The search covers 11 films that contain bromine. The target is an electron affinity of 1.50 eV with a tolerance of 0.10 eV, and each candidate is calculated singly with PBEsol in Quantum ESPRESSO 7.5. Earlier calculations give the mean nearest-neighbour distance of each candidate. The values are listed below.

```
candidate,crystal structure,film,mean nearest-neighbour distance (Å)
Mg3Br4F2(100),I4/mmm,3.9 Å,2.2374
CaBrCl(111),–,"8 Å, Br at the surface",2.8960
Cs2RbBr3(001),–,"10 Å, Cs at the surface",3.4222
CsBrF6(11-20),R-3,8.0 Å,2.0279
Ca2BrN(11-20),R-3m,5.5 Å,2.4501
CsPbBr3(010),Pnma,6.8 Å,2.9799
Si3Br(0001),–,"10 Å, H-capped, Br at the surface",2.2841
K5Br2Cl3(11-20),R-3m,9.0 Å,3.0598
CsSrBr3(100),Pnma,4.2 Å,3.0250
RbBr(110),CsCl type,11.5 Å,3.4845
NaBrO3(001),P2_13,6.7 Å,1.8195
```

Among films that contain bromine, a larger mean nearest-neighbour distance mostly goes with a smaller value of the electron affinity, according to earlier results. The search uses this relation. First, NaBrO3(001) is examined. Its electron affinity is 2.42 eV. The result is above the target. Moving to a larger mean nearest-neighbour distance leads to Mg3Br4F2(100), whose mean nearest-neighbour distance is 2.2374 Å. The calculation gives 4.14 eV. The rule of thumb fails for Mg3Br4F2(100), whose result lies further from the target. Other factors besides the mean nearest-neighbour distance must play a role. The search proceeds. Since the result is too high, a candidate with a larger mean nearest-neighbour distance is chosen. RbBr(110) has a mean nearest-neighbour distance of 3.4845 Å and gives 1.56 eV. With this result the sought crystal is found. The search is complete.